**In search of the right thickness of a film with (100) faces: the mean nearest-neighbour distance of Sc3Al2N5 (C2/m)**

At which thickness of a film with (100) faces does the mean nearest-neighbour distance of Sc3Al2N5 (C2/m) come to 1.992 Å, within 0.005 Å? I tried to answer this with PET-OMAD-S calculations in UPET. Only the following settings could be computed: 4.4, 8.8, 13.2 and 17.6 Å.

I began with 17.6 Å, which gives 2.050 Å. At the edge of the available range, the first setting gives a value above the target. The search is thus restricted to one side. Setting 13.2 Å is tried next and yields 2.031 Å. The last step helped but was not enough. Going on to 4.4 Å, I obtained 1.956 Å. The target falls somewhere between 4.4 Å and 13.2 Å. At 8.8 Å, between the two, I get 1.995 Å. Since this is within the tolerance, there was no need for another run.